A crystal with a transverse speed of sound of 2.46 km/s, within 0.09 km/s, was searched for among 15 crystals of space group P3m1. To this end, the transverse speed of sound was computed with UPET, using PET-OMat-S, for one candidate at a time.

Values of the volume per atom are available from earlier calculations for all candidates and are collected in the following table.

```
candidate    volume per atom (Å³)
Mg2Hg4Te3S3                30.482
ScIn2N3                    15.554
CoAuSn2                    20.092
Co2NiRu                    11.746
Hf2TiCN2                   11.306
MnZnCd2O4                  15.148
MgZn2Hg3Te6                34.066
TaNbCr2C2                  11.994
Ge2Sn3Pb                   33.610
Zn4TeSe2S                  24.204
TiCuAg2                    16.201
ZnGeN2                     11.959
MnCrSeS                    16.636
TiMoN                      12.299
Co5Ag6Ir                   14.717
```

The choice of the next candidate was based on earlier results for crystals of space group P3m1, according to which a larger volume per atom is mostly accompanied by a lower transverse speed of sound.

The calculation for ScIn2N3, chosen as the first candidate, yielded 3.05 km/s. The result lay above the target. Accordingly, a candidate with a larger volume per atom was selected, namely CoAuSn2 (20.092 Å³), which gave 1.76 km/s. A straight line through the last two results put the target at a volume per atom of about 17.630 Å³. Of the candidates left, MnCrSeS came nearest, at 16.636 Å³, and gave 2.47 km/s. This crystal is therefore the one that was sought, and the search was ended.